**Screening crystals that contain gallium by longitudinal speed of sound**

The search asks which of 10 crystals that contain gallium has a longitudinal speed of sound of 3.63 km/s, within 0.06 km/s. The longitudinal speed of sound is calculated with WC in SIESTA 5.4.2, one candidate at a time. The following table lists the candidates together with their mean atomic masses, which were available beforehand.

```
candidate      structure  mean atomic mass (u)
GaAgTe2            I-42d                 108.2
GaCuSe2            I-42d                  72.8
Al2GaInSe6            R3                  71.2
GaIn3Sb4           P-43m                 112.7
Ga2Au       antifluorite                 112.1
Ga4As3P            P-43m                  66.8
AlGaAg2Te4           I-4                 102.9
Y2GaN3            I4/mmm                  48.3
Ga3CuP2Te2         P-4m2                  73.7
GaCuTe2            I-42d                  97.1
```

The choice of candidates followed a trend seen in earlier results for crystals that contain gallium, where a higher mean atomic mass mostly comes with a lower longitudinal speed of sound.

A first calculation, for Ga4As3P, returns 5.12 km/s. Being above the target, this calls for a higher mean atomic mass. The next candidate is therefore AlGaAg2Te4, whose mean atomic mass of 102.9 u leads to 3.59 km/s. This crystal is the one that was looked for, and the search stopped here.